Calculations with LDA in SIESTA are made one candidate at a time to find which of 9 crystals of space group R3m has an effective hole mass of 0.427 mₑ, within 0.030 mₑ. Earlier calculations give the following values of band gap for the candidates.

| candidate | band gap (eV) |
|---|---|
| Zn2AsI | 0.31 |
| Ti2BrN2Cl | 0.56 |
| YScIn2N4 | 1.00 |
| ScBN2 | 2.43 |
| Al4As3P | 1.31 |
| MgZn3Cd3Se7 | 0.88 |
| ZnTe | 1.30 |
| Ga3In2P5 | 0.88 |
| Zn3GaInO6 | 1.25 |

The choice of candidates follows a trend seen in earlier results for crystals of space group R3m, where a larger band gap mostly goes with a larger effective hole mass.

1. For Zn3GaInO6, the first candidate, the effective hole mass comes out as 1.005 mₑ.
2. Too high. Moving to a smaller band gap, the next candidate is MgZn3Cd3Se7 (0.88 eV), with a result of 0.238 mₑ.
3. Linear estimation from the last two results places the target near a band gap of 0.97 eV. The closest remaining candidate is YScIn2N4, at 1.00 eV, which gives 0.413 mₑ.

This crystal therefore meets the criterion, and the search stops after three runs.